# Which of the crystals that contain cadmium reaches the wanted maximum zone-centre phonon frequency without LO shift

The aim is to find, among 11 crystals that contain cadmium, one with a maximum zone-centre phonon frequency without LO shift of 322.0 cm⁻¹, within 20.0 cm⁻¹. Candidates are calculated one after another with PBEsol in VASP.

Known values of the bulk modulus, from earlier calculations, are listed for each candidate below.

| candidate | structure | bulk modulus (GPa) |
|---|---|---|
| MgAl4CdO8 | F-43m | 190 |
| ZnCd2Te2S | I-4m2 | 50 |
| ZnCdO2 | P4/mmm | 161 |
| ZnCdHgTe3 | P3m1 | 44 |
| LiCdF3 | cubic perovskite | 64 |
| Mg3CdTe3Se | Pmm2 | 40 |
| Be3Cd3SeS5 | P3m1 | 69 |
| CdBi2O6 | P-31m | 102 |
| MgCdSe2 | P-4m2 | 50 |
| ZnCdHgS3 | P3m1 | 65 |
| La2CdSnO6 | P2_1/c | 140 |

Previous results for crystals that contain cadmium suggest a link: a higher bulk modulus mostly comes with a higher maximum zone-centre phonon frequency without LO shift. The choice of candidates follows this.

The first calculation, for ZnCd2Te2S, gives 245.0 cm⁻¹. That is too low, so the next candidate has a higher bulk modulus: ZnCdHgS3, with 65 GPa. It gives 322.8 cm⁻¹. This crystal is the one that was looked for, and the search ends after two runs.